Which biaxial strain in the (010) plane gives Ti2SiGe (Pmma) a density of states near the Fermi level of 0.57 states/eV per atom, within 0.01 states/eV per atom? Each run is a PBEsol calculation in CP2K. Calculations can be done at -1, 0, +1 and +2 % only.

First run at 0 %: 0.54 states/eV per atom. The value is below the target, and the direction is not yet known. Second run at -1 % gives 0.53 states/eV per atom. Wrong direction. Next run on the other side, at +1 %: 0.57 states/eV per atom. That lies close enough to the target of 0.57 states/eV per atom, and the search stops here after three runs.